For NiCu (I4_1/amd), the biaxial strain in the (001) plane is varied until the calculated density equals 8.901 g/cm³ within 0.006 g/cm³. All runs use PBE in Quantum ESPRESSO 7.5. Calculations are available only at the settings 0, +0.75, +1.5 and +2.25 %.

At +0.75 %, the first calculation yields 8.944 g/cm³. It is established that stretching a crystal usually lowers its density. Since the value so far is too high, the search moved to +1.5 %, where the calculation gave 8.897 g/cm³. This meets the target of 8.901 g/cm³ within the tolerance, and the search concludes after two runs.